This section determines, by PBE calculations in VASP 6.6.1, the biaxial strain in the (010) plane that brings the strain normal to the plane of LuScTa2Se8 (Cm) to 1.941 % with a tolerance of 0.200 %. Only the settings -3, -1.5, +1.5 and +3 % are available for these runs.

The search begins at +3 %, where the value is -1.806 %. It is known that a crystal that is stretched in a plane usually gets thinner across it. With the present value too low, the search therefore moves to +1.5 %, which returns -0.922 %.

The last two points, joined by a straight line, meet the target at around -3.4 %. Taking the nearest available setting, -3 %, the result is 1.911 %. This run, at -3 %, gives 1.911 %, which is close enough to 1.941 %. The search took three runs.